**Searching among crystals of space group R3m that contain carbon for a chosen density of states near the Fermi level**

We want a crystal with a density of states near the Fermi level of 0.36 states/eV per atom, to within 0.01 states/eV per atom, from a list of 12 crystals of space group R3m that contain carbon. The calculations, with optB88-vdW in CP2K 2026.2, go one candidate at a time.

The table below gives the mean nearest-neighbour distance for each candidate, taken from earlier calculations.

| candidate | mean nearest-neighbour distance (Å) |
|---|---|
| ZrVCN | 2.1723 |
| Si3SnPbC3 | 2.0778 |
| Si3Sn2C5 | 1.8846 |
| Zn2Sn2C3 | 2.1446 |
| NbAlSiC | 2.2634 |
| Si3Ge2C5 | 1.8255 |
| HfTi3CN3 | 2.1584 |
| HfTaCN | 2.2288 |
| HfVCN | 2.1609 |
| ZrTaCN | 2.2332 |
| Zr2NbMoC4 | 2.2674 |
| Ta2NbMoC4 | 2.2156 |

The choice of candidates is guided by what earlier results show for crystals of space group R3m that contain carbon: a larger mean nearest-neighbour distance usually comes with a higher density of states near the Fermi level.

Starting with ZrVCN, we find a density of states near the Fermi level of 0.47 states/eV per atom.

The result is above the target. Turning to a crystal with a smaller mean nearest-neighbour distance, we pick Si3SnPbC3 (2.0778 Å) and get 0.21 states/eV per atom.

A straight line through the last two results puts the target at a mean nearest-neighbour distance of about 2.1323 Å. Of the candidates left, Zn2Sn2C3 comes nearest (2.1446 Å), and it gives 0.15 states/eV per atom.

The rule of thumb does not hold for Zn2Sn2C3, whose result moved away from the target. Other things besides the mean nearest-neighbour distance matter, so the search continues. Since the value falls short, the search moves to HfVCN, whose mean nearest-neighbour distance of 2.1609 Å is larger. It gives 0.47 states/eV per atom.

The last result lies above the target, which calls for a smaller mean nearest-neighbour distance. The candidate HfTi3CN3, at 2.1584 Å, yields 0.36 states/eV per atom.

This result is within the tolerance, and so this crystal is the answer to the search.